**Screening of crystals that contain yttrium by elastic constant C11**

The task is to find a crystal with an elastic constant C11 of 368 GPa, within 10 GPa, among 10 crystals that contain yttrium. Calculations run one by one with PBE in VASP 6.6.1.

Earlier calculations give the formation energy for every candidate. These values are listed here.

```
candidate             formation energy (eV/atom)
YPdBi (half-Heusler)                     -0.9470
YBi (rock salt)                          -0.9161
Y2ZnRh (P4/mmm)                          -0.6007
YSc2AlN4 (R3m)                           -1.5747
YSc2N3 (P-3m1)                           -1.8092
YAl2InN4 (P3m1)                          -0.8680
YSc2InN4 (I-4m2)                         -1.2547
YGa3 (Cu3Au type)                        -0.5339
Y2Mg3As4 (P-43m)                         -0.7620
YRuBi (half-Heusler)                     -0.2577
```

Guide for this search: among crystals that contain yttrium, those with a higher formation energy mostly have a lower elastic constant C11. This comes from earlier results.

1. The first candidate is YRuBi. Its elastic constant C11 comes out as 148 GPa.
2. That is too low. Next comes a crystal with a lower formation energy: YSc2InN4, at -1.2547 eV/atom. It gives 308 GPa.
3. A straight line through the last two results puts the target at a formation energy of about -1.6286 eV/atom. YSc2AlN4 comes nearest among those left, at -1.5747 eV/atom. It gives 364 GPa.

This crystal fits. The search is complete after three runs.